# The band gap of crystals with the wurtzite structure and a search for a target value

We have 10 crystals with the wurtzite structure to choose from. We want one with a band gap of 1.380 eV, give or take 0.100 eV. Each candidate is calculated in turn with r2SCAN in GPAW 26.7.0. Before these calculations, the structures had been relaxed with PBEsol.

The table below gives the known mean atomic mass of each candidate.

```json
[
  {"candidate": "AlP", "mean atomic mass (u)": 28.98},
  {"candidate": "AlN", "mean atomic mass (u)": 20.49},
  {"candidate": "ScTe", "mean atomic mass (u)": 86.28},
  {"candidate": "GaP", "mean atomic mass (u)": 50.35},
  {"candidate": "ZnTe", "mean atomic mass (u)": 96.49},
  {"candidate": "GaN", "mean atomic mass (u)": 41.87},
  {"candidate": "SiGe", "mean atomic mass (u)": 50.36},
  {"candidate": "WC", "mean atomic mass (u)": 97.93},
  {"candidate": "SiSn", "mean atomic mass (u)": 73.40},
  {"candidate": "WP", "mean atomic mass (u)": 107.41}
]
```

Earlier results for crystals with the wurtzite structure link the two properties the opposite way: a higher mean atomic mass mostly comes with a smaller band gap. This holds for crystals with the wurtzite structure, and we use it to guide the choice. First candidate: SiSn. Its band gap is 0.471 eV. This is too low, so we go to a crystal with a lower mean atomic mass. That is SiGe, with 50.36 u. Its result is 0.647 eV. The result is too low. We move to a lower mean atomic mass and take GaN (41.87 u). It gives 2.523 eV. From the last two results, a straight line points to a mean atomic mass of roughly 47.04 u. We take GaP, with 50.35 u, as the closest. It gives 1.807 eV. After four runs, the search stops here without a match. The results so far, read together with the rule that guided the search, put the wanted mean atomic mass between 50.35 u and 50.36 u. None of the untried candidates falls in that range. The closest result was for GaP, at 1.807 eV.